### Screening crystals that contain zinc for a target band gap

Target: a band gap of 3.0 eV, within 0.1 eV, among 12 crystals that contain zinc. Each candidate is calculated in turn using PBE in CP2K. All structures were relaxed with PBEsol before these calculations. The table gives the known mean atomic mass for every candidate.

| candidate | structure | mean atomic mass (u) |
|---|---|---|
| ZnGeO3 | R3c | 37 |
| Mg3ZnO4 | C2/m | 25 |
| Zn2Pb2SeS3 | P3m1 | 90 |
| HfZnCu2O4 | P-3m1 | 54 |
| MgZnAu2Pt8 | Cm | 170 |
| Zn2Sn2C3 | R3m | 58 |
| Zn5CoO6 | P3m1 | 40 |
| Sc2Zn2CdPt | Amm2 | 88 |
| Mg5Zn2O7 | R-3m | 26 |
| HfZn4SiO8 | I-4 | 43 |
| Mg2Zn2SeS3 | P3m1 | 44 |
| MgZn4Cd3O8 | Pm | 47 |

For crystals that contain zinc, earlier data link a higher mean atomic mass to a smaller band gap in most cases, and this steers the selection. Starting with Mg3ZnO4, the calculated band gap is 3.2 eV. The last result is too high, so a crystal with a higher mean atomic mass comes next: Mg5Zn2O7, at 26 u. It gives 3.0 eV. That matches the target of 3.0 eV within the tolerance, so this is the crystal looked for, found after two runs.